Selecting from crystals that contain iridium by longitudinal speed of sound

Among 13 crystals that contain iridium, we seek one with a longitudinal speed of sound of 5.423 km/s (within 0.080 km/s). Candidates are calculated singly, with MACE-MPA-0 in MACE 0.3.16, until one meets this. The mean atomic mass is already known for every candidate and is listed in the table below.

```
candidate            mean atomic mass (u)
NiCuIr (P3m1)                      104.82
Al3CoIr2 (P-3m1)                    87.39
Mn6PtIr (P-6m2)                     89.62
TiIr2Mo5 (P-4m2)                   114.01
CoNi5Ir2Si8 (Pm)                    60.09
Mn5ZnIr2 (Amm2)                     90.56
NiIrSiGe (Pmc2_1)                   87.91
YCoIr4 (Cmmm)                      152.79
CoIrSi2 (P2_1)                      76.83
ZrIr2MoSi2 (Pmc2_1)                104.63
Mn6AuIr (P-6m2)                     89.85
Ti2NiIrSi2 (Pmn2_1)                 67.14
NiPd2IrSi4 (Pm)                     72.01
```

The choice is guided by earlier results for crystals that contain iridium, in which those with a higher mean atomic mass mostly have a lower longitudinal speed of sound.

1. The search begins with CoNi5Ir2Si8, for which the calculation gives 5.827 km/s.
2. That is too high, so the next candidate is a crystal with a higher mean atomic mass: NiPd2IrSi4, whose mean atomic mass is 72.01 u. It gives 5.462 km/s.

That matches the target, 5.423 km/s, and the search ends here.